Which of 10 crystals that contain cobalt has a mean nearest-neighbour distance of 2.609 Å within 0.010 Å is determined by SevenNet-0 calculations in SevenNet, one candidate at a time. For all candidates, the mean atomic mass is known beforehand:

```
candidate,structure,mean atomic mass (u)
Co3NiSi8,C2/m,38.3
CoCuW2,P4/mmm,122.5
FeCoPdIr,Pmmm,103.4
Na2CoNiO4,P-3m1,28.5
Co6Ru,C2/m,65.0
Fe2Co3Pt,Cmmm,80.6
NbCo3,Cu3Au type,67.4
ZrCo2Si2,I4/mmm,53.1
MnCoSb,half-Heusler,78.5
CoNi2Si6,P-3m1,38.3
```

In crystals that contain cobalt, earlier results link a higher mean atomic mass mostly to a larger mean nearest-neighbour distance. This trend guides which candidate comes next. We start with ZrCo2Si2, which gives 2.374 Å. Since the value falls short of the target, FeCoPdIr follows, with a higher mean atomic mass (103.4 u) and a result of 2.614 Å. The result is within tolerance, and the search ends with this crystal after two runs.